Finding the share of S replaced by Se that gives Cu2HgSiS4 (I-42m) the wanted density

Calculations with UPET at the PET-MAD-S 1.6 level are employed to determine the share of S replaced by Se at which the density of Cu2HgSiS4 (I-42m) equals 5.7 g/cm³ within 0.1 g/cm³. Because runs can be performed only at 0, 25, 50, 75 and 100 %, the discussion that follows is confined to these settings.

The opening run is made at 75 % and returns 6.0 g/cm³.

Being too high, the value calls for a second run to find the direction, and at 50 % this yields 5.7 g/cm³. The result is therefore close enough to the target, and the search concluded after two runs.